Finding a suitable minimum direct gap among crystals that contain silicon

Among 12 crystals that contain silicon, we look for one with a minimum direct gap of 6.319 eV, within 0.200 eV. The minimum direct gap is calculated with HSE06 using VASP, for one candidate after another. These calculations start from structures that had been relaxed with r2SCAN, not with the method used for the values themselves.

The table below gives the known mean atomic mass of each candidate.

| candidate | mean atomic mass (u) |
|---|---|
| Ag4SiGeS6 (P1) | 60.38 |
| ZrSiO4 (P-6m2) | 30.55 |
| KAlSiO4 (P6_3) | 22.59 |
| HfIn4Si2GeO14 (Cm) | 45.03 |
| Y2Si2S7 (C2/m) | 41.67 |
| Si2GePbO8 (P3m1) | 38.67 |
| Si2GeO6 (C2) | 24.98 |
| HfSiO4 (I4_1/amd) | 45.10 |
| BeAl2SiAs4 (I-42m) | 48.84 |
| HfSiC2 (P3m1) | 57.65 |
| Si2SnPbO8 (Cmmm) | 42.51 |
| SiPbAs2 (I-42d) | 96.28 |

Among crystals that contain silicon, earlier results show a general pattern: where the mean atomic mass is higher, the minimum direct gap is mostly smaller. This helps guide the search.

We begin with BeAl2SiAs4. Its minimum direct gap comes out as 1.837 eV. As the value falls short of the target, a crystal with a lower mean atomic mass is chosen next. This is KAlSiO4, at 22.59 u, and the result is 6.447 eV. This crystal therefore meets the target, and the search stops after two runs.